### Adjusting biaxial strain in the (0001) plane to reach a set maximum zone-centre phonon frequency without LO shift for TiAlMoC (P-3m1)

Calculations with PBEsol in the unnamed plane-wave code serve to determine the biaxial strain in the (0001) plane at which TiAlMoC (P-3m1) reaches a maximum zone-centre phonon frequency without LO shift of 636.79 cm⁻¹, within 2.00 cm⁻¹. Calculations can be carried out only at the following settings: 0, +1, +2 and +3 %.

At +3 %, the first run gives 622.21 cm⁻¹.

Because the opening run used the extreme setting and fell short of the target, the remaining options all lie on one side of it. Next in line is +2 %, with a result of 635.86 cm⁻¹.

Here the result falls within the tolerance, which concludes the search.